The question is which of 8 crystals that contain germanium has a minimum direct gap within 0.1 eV of 2.2 eV. Calculations with vdW-DF-cx in SIESTA 5.4.2 are made for one candidate after another. The structures were not relaxed at the level used here. They were relaxed beforehand with rev-vdW-DF2. The table below gives the known mean atomic mass for every candidate.

\begin{tabular}{lr}
\hline
candidate & mean atomic mass (u) \\
\hline
Ge2PBr (Pmn2\_1) & 64.03 \\
Ge2Sb2Te5 (P-3m1) & 114.09 \\
Y2Ge2Te5 (P-3m1) & 106.79 \\
GeSnO2 (Pma2) & 55.83 \\
Ge2TeSe (Pmc2\_1) & 87.96 \\
GeSnSe2 (Pma2) & 87.32 \\
ScGe2SbTe5 (P3m1) & 105.55 \\
GeSnS2 (Pma2) & 63.86 \\
\hline
\end{tabular}

Earlier results for crystals that contain germanium show that those with a higher mean atomic mass mostly have a smaller minimum direct gap. This guides the choice of candidates. The first candidate, Y2Ge2Te5, gives 0.9 eV. Being below the target, this calls for a candidate with a lower mean atomic mass. GeSnS2, at 63.86 u, gives 0.7 eV. The result for GeSnS2 runs against the expected trend. Thus the mean atomic mass is not the only factor. Since the result is too low, GeSnO2 is chosen next for its lower mean atomic mass of 55.83 u. It yields 2.2 eV. This crystal is therefore the one that was sought.